Search for the biaxial strain in the (11-20) plane that gives Hg4TeSeS2 (P3m1) the wanted mean nearest-neighbour distance

For Hg4TeSeS2 (P3m1), the biaxial strain in the (11-20) plane was sought at which the calculated mean nearest-neighbour distance equals 2.642 Å within 0.002 Å. All runs used PBE in SIESTA 5.4.2. Only the settings -3, -2, -1 and 0 % were accessible in the calculations.

The first run, at 0 %, gives 2.657 Å. So far the result is too high, and stretching a crystal usually moves its atoms apart. The search therefore moves to −2 %, where the value is 2.638 Å. Since the results at −2 % and 0 % bracket the target, −1 % is tried next. It gives 2.648 Å. No available setting meets the target. Between the neighbouring settings −2 % and −1 % the results bracket 2.642 Å, but both lie outside the tolerance. Linear interpolation gives about −1.6 % for the target, and the closest result is that of −2 %, at 2.638 Å.